We look among 12 crystals that contain oxygen for one whose bulk modulus is 203.2 GPa, to within 7.0 GPa. Each candidate is calculated separately with LDA in CP2K 2026.2. For every candidate, the formation energy is available from earlier calculations. They are listed below.

| candidate | formation energy (eV/atom) |
|---|---|
| ScAlIn2O6 (P-6m2) | -2.67 |
| AlNO4 (I-4) | -1.39 |
| SiGeSn2O8 (Immm) | -2.11 |
| Ga2InBiO6 (P-3m1) | -1.76 |
| CuPbO2 (P4mm) | -0.90 |
| ZrO2 (fluorite) | -3.81 |
| GaNO4 (I-4) | -0.93 |
| ScZnInO4 (R3m) | -2.45 |
| Rb2BiAsO6 (Fm-3m) | -1.23 |
| BPS2O2 (C2) | -1.36 |
| AlGaIn2O6 (P-6m2) | -2.27 |
| Zn3CdO4 (P-4m2) | -1.49 |

Earlier results on crystals that contain oxygen link the two properties. Where the formation energy is higher, the bulk modulus is mostly lower, and this guides which candidate to try. Ga2InBiO6 first. Its bulk modulus is 181.0 GPa. Below target. Next is AlGaIn2O6, with a lower formation energy of -2.27 eV/atom. Result: 203.2 GPa. That fits, so the search stops with this crystal after two runs.